We want the pressure at which the lattice parameter a of AlN (rock salt) reaches 4.074 Å, within 0.002 Å. PW91 calculations in GPAW 26.7.0 answer this. We can run the calculation only at 0, 1.5, 3 and 6 GPa.

At 3 GPa the calculation gives 4.059 Å. Our current result is too low. Because pressure usually shortens the lattice parameters, we choose 1.5 GPa next. That run gives 4.067 Å. The last two runs give a linear estimate of about 0.2 GPa. We choose 0 GPa, the closest setting, and find 4.075 Å. This is close enough. We end the search here.

Here are all the runs in order.

```
pressure (GPa),a (Å)
3,4.059
1.5,4.067
0,4.075
```